I search for the biaxial strain in the (001) plane that gives TiVSi4 (F222) a strain normal to the plane of -1.2 % (tolerance 0.1 %), calculating with MACE-MPA-0 in MACE. My calculations are restricted to -3, -1.5, +1.5 and +3 %, so the answer has to come from those runs.

First run at -1.5 %: 0.7 %. The last result is too high, and a crystal that is stretched in a plane usually gets thinner across it. I therefore chose +3 % as the next setting. Result: -1.2 %. Close enough to -1.2 %. I stop the search after two runs.